This search asks which of 15 point defects in crystals that contain selenium has a change in volume per atom of 1.339 %, within 0.100 %. We calculate the change in volume per atom with PET-OMat-S+D3(BJ) in UPET, one candidate at a time. Earlier calculations supply these values of the distance to the site's neighbours for the candidates:

<table>
<tr><th>candidate</th><th>crystal structure</th><th>defect</th><th>mean distance to neighbours (Å)</th></tr>
<tr><td>Al4TeSeS2</td><td>P3m1</td><td>25% Zn</td><td>2.34</td></tr>
<tr><td>MgCd4Te4Se</td><td>Cm</td><td>8.33% Sb</td><td>2.73</td></tr>
<tr><td>ZrTiSeS3</td><td>P3m1</td><td>Cl-doped, cell of 24 atoms</td><td>2.57</td></tr>
<tr><td>W4Se7S</td><td>P3m1</td><td>As-doped, cell of 36 atoms</td><td>2.56</td></tr>
<tr><td>Li2AlInSe4</td><td>I-4</td><td>Si-doped, cell of 32 atoms</td><td>2.30</td></tr>
<tr><td>WMoSe4</td><td>P-6m2</td><td>6.25% Cl, +0.75% biaxial strain in the (0001) plane</td><td>2.49</td></tr>
<tr><td>In2SeS</td><td>P-6m2</td><td>12.5% Sb</td><td>2.78</td></tr>
<tr><td>W3MoSe5S3</td><td>P3m1</td><td>P-doped, cell of 36 atoms</td><td>2.43</td></tr>
<tr><td>WSe2</td><td>P6_3/mmc</td><td>P-doped, cell of 24 atoms</td><td>2.45</td></tr>
<tr><td>TeSe5</td><td>C2</td><td>I-doped, cell of 24 atoms</td><td>2.76</td></tr>
<tr><td>Ga4SnSb2Se</td><td>I-42m</td><td>Bi-doped, cell of 40 atoms</td><td>2.72</td></tr>
<tr><td>Sn2SeS3</td><td>P3m1</td><td>16.7% I</td><td>3.09</td></tr>
<tr><td>Mo2SeS3</td><td>Pmn2_1</td><td>16.7% P</td><td>2.43</td></tr>
<tr><td>BiSbSe2I2</td><td>Pmn2_1</td><td>As-doped, cell of 24 atoms</td><td>2.76</td></tr>
<tr><td>Zr2Sn2SeS7</td><td>P3m1</td><td>16.7% Sb</td><td>2.63</td></tr>
</table>

The search draws on a trend from earlier results: point defects in crystals that contain selenium with a larger distance to the site's neighbours mostly have a larger change in volume per atom. We start with P-doped WSe2, whose change in volume per atom comes out as -0.868 %. Too low, so we choose Bi-doped Ga4SnSb2Se, whose distance to the site's neighbours is larger at 2.72 Å. Its result is 0.574 %. A linear estimate through the last two results gives a distance to the site's neighbours of about 2.86 Å for the target. In2SeS with 12.5% Sb, at 2.78 Å, comes closest among those left and yields 1.343 %. The result falls within the tolerance of the target, so this crystal is the one sought, found after three runs.